Searching among crystals that contain hafnium for a crystal with a chosen band gap

Calculations at the SCAN level in GPAW 26.7.0 are used here to find, one by one, which of 13 crystals that contain hafnium has a band gap of 4.46 eV, within 0.20 eV. Relaxation of the structures had been done with PBEsol before this step.

The mean atomic mass is already known for each candidate and is listed below.

```
candidate           mean atomic mass (u)
HfTiSi2Ge2 (F222)                     71
Zr3HfO8 (P-4m2)                       48
HfO2 (rutile)                         70
ZrHfC2 (P4/mmm)                       73
BaSrHf2O6 (Fm-3m)                     68
BaSrHfPbO6 (Pmmm)                     71
Sr2HfSnO6 (I4/m)                      57
ZrHf3O8 (P-4m2)                       63
SrCaHf2O6 (Amm2)                      58
Hf3SnO8 (P-4m2)                       65
Hf2Ag (I4/mmm)                       155
Hf3Ti3Al2Ni (Amm2)                    88
HfPbO3 (P4mm)                         87
```

For crystals that contain hafnium, earlier results indicate that band gap mostly falls where mean atomic mass is higher. The search uses this to pick candidates.

1. For the first candidate, BaSrHf2O6, the band gap comes out at 4.23 eV.
2. The value lies below the target. A candidate with a lower mean atomic mass is needed. Hf3SnO8, at 65 u, gives 3.22 eV.
3. Contrary to the rule of thumb, the value for Hf3SnO8 lies further off, so mean atomic mass does not settle everything. The search goes on from here. Since the result is too low, Sr2HfSnO6 is chosen next for its lower mean atomic mass of 57 u, and it gives 4.93 eV.
4. Joining the last two results by a straight line gives a mean atomic mass of about 59 u. SrCaHf2O6, with 58 u, is nearest among those left and yields 4.45 eV.

This crystal is the one that was looked for, and the search ends here.